Finding a crystal with a set electron affinity among films with (11-20) faces

Among 10 films with (11-20) faces, the aim was an electron affinity of 3.493 eV to within 0.040 eV. Each candidate was calculated in turn with HSEsol in the unnamed code. The geometries used here came from an earlier relaxation with PBE.

Earlier calculations had given the band gap for every candidate, as listed below.

| candidate | crystal structure | film | band gap (eV) |
|---|---|---|---|
| AlGa2In2As5(11-20) | R3m | 6.3 Å | 0.95 |
| Al2Ga2InSb5(11-20) | R3m | 8.9 Å | 1.24 |
| CdHgTeSe(11-20) | P3m1 | 11.4 Å | 1.45 |
| MgZn2O3(11-20) | P3m1 | 8.2 Å | 3.20 |
| AlIn4Sb3As2(11-20) | R3m | 6.8 Å | 0.79 |
| ZnAlInO4(11-20) | R3m | 4.9 Å | 2.63 |
| Si2GeSn(11-20) | P3m1 | 10.3 Å, H-capped | 1.59 |
| ScInN2(11-20) | – | 7 Å, Sc at the surface | 2.27 |
| GaInAs2(11-20) | R3m | 4.2 Å | 2.17 |
| CoAgO2(11-20) | P6_3/mmc | 7.2 Å | 1.89 |

We relied on a trend seen earlier for films with (11-20) faces, where those with a larger band gap mostly had a smaller electron affinity.

The electron affinity of AlIn4Sb3As2(11-20), the first candidate, was 4.367 eV. Since the result was too high, we chose GaInAs2(11-20), with a larger band gap of 2.17 eV. It gave 3.481 eV. That matched the target of 3.493 eV, so the search stopped after two runs.